**Finding the pressure that gives SiO2 (P3_121) a chosen lattice parameter c**

For SiO2 (P3_121), a lattice parameter c of 5.33 Å is targeted, with a tolerance of 0.01 Å. The pressure is varied, and each setting is calculated with PBE in Quantum ESPRESSO 7.5. Only the settings 0, 3, 6 and 12 GPa are accessible in the calculations.

At 3 GPa, the result is 5.40 Å. It is known that pressure usually shortens the lattice parameters. With the current value too high, this fixes the side on which the next setting lies. The run at 6 GPa gave 5.33 Å. With this result, the target of 5.33 Å is met within the tolerance. The search is complete.